### Finding the biaxial strain in the (0001) plane that gives HfSeS (P3m1) a chosen mean nearest-neighbour distance

At which biaxial strain in the (0001) plane does the mean nearest-neighbour distance of HfSeS (P3m1) reach 2.6056 Å, within 0.0020 Å? Calculations with rev-vdW-DF2 in CP2K 2026.2 answer this. The choice is limited to -3, -1.5, 0, +1.5 and +3 %, since runs are possible only there.

The first run, at 0 %, gives 2.5879 Å.

So far the result is too low, and stretching a crystal usually moves its atoms apart. The search therefore continues with +3 %, giving 2.6122 Å.

Through the last two results, a straight line meets the target at about +2.2 %, so the next run is at +1.5 %. It gives 2.6000 Å.

Between +1.5 % and +3 % no further setting exists, although the target of 2.6056 Å falls between their results. Neither is close enough. +1.5 % comes closest, at 2.6000 Å, and a straight line through both results reaches the target at roughly +2.2 %.